Runs with PET-OMat-S+D3(BJ) in UPET are used to determine the strain along [010] under uniaxial stress at which In2TeSe (Cm) has a volume per atom of 28.55 Å³, within 0.02 Å³. Runs can be carried out at -2.4, -1.6, -0.8 and 0 %, and nowhere in between.

The first run, at 0 %, gives 28.32 Å³. A value below the target from the first run, taken at an end of the range, leaves only one direction open. Next in that direction is −0.8 %, with a result of 28.43 Å³. On a linear estimate from the two latest runs, the target lies near −1.67 %. The nearest setting is −1.6 %, giving 28.54 Å³. As this is within the tolerance around the target, the search ends.